Which of 13 crystals of three elements has a volume per atom of 26.1 Å³, within 0.5 Å³? We calculate the volume per atom one candidate at a time with PBE+D3(BJ) in VASP. The mean atomic mass is already known for every candidate and is listed in the table below.

```json
[
  {"candidate": "TaAsF8", "structure": "Cmmm", "mean atomic mass (u)": 40.8},
  {"candidate": "CdPbO2", "structure": "P2_1/m", "mean atomic mass (u)": 87.9},
  {"candidate": "PtSn3S8", "structure": "C2/m", "mean atomic mass (u)": 67.3},
  {"candidate": "LaZrBr2", "structure": "R3m", "mean atomic mass (u)": 97.5},
  {"candidate": "TaAlTe4", "structure": "P-6m2", "mean atomic mass (u)": 119.7},
  {"candidate": "TaFeS4", "structure": "P3m1", "mean atomic mass (u)": 60.8},
  {"candidate": "Hf4TiSe10", "structure": "C2/m", "mean atomic mass (u)": 103.4},
  {"candidate": "CuBiSe2", "structure": "P3m1", "mean atomic mass (u)": 107.6},
  {"candidate": "NbFeSe4", "structure": "Cm", "mean atomic mass (u)": 77.4},
  {"candidate": "Zr5Se9S", "structure": "P3m1", "mean atomic mass (u)": 79.9},
  {"candidate": "BeSbSe3", "structure": "R-3", "mean atomic mass (u)": 73.5},
  {"candidate": "Bi3SbTe6", "structure": "Pm", "mean atomic mass (u)": 151.4},
  {"candidate": "VPt3Se8", "structure": "P2/m", "mean atomic mass (u)": 105.7}
]
```

For crystals of three elements, earlier results indicate that the volume per atom is mostly larger where the mean atomic mass is higher, and the search made use of this.

We begin with Bi3SbTe6, which gives 33.1 Å³. The result is above the target, so CuBiSe2, with a lower mean atomic mass of 107.6 u, is calculated next and gives 26.4 Å³. That places it within the tolerance, and the search concludes after two runs.